# Mean nearest-neighbour distance of NaSbO3 (R-3) as a function of biaxial strain in the (0001) plane

Target: a mean nearest-neighbour distance of 2.0930 Å for NaSbO3 (R-3), within 0.0020 Å. Variable: biaxial strain in the (0001) plane. Method: PBE in VASP. The set of possible settings is fixed. It consists of -1.2, 0, +1.2 and +2.4 %.

At 0 %, the first run gives 2.0809 Å.
Because stretching a crystal usually moves its atoms apart and the current value is too low, the next setting to try is +2.4 %. This yields 2.1056 Å.
From the last two runs, a straight line puts the target at about +1.2 %. At +1.2 % the value is 2.0929 Å.
The result is close enough to the target 2.0930 Å. No further run is needed.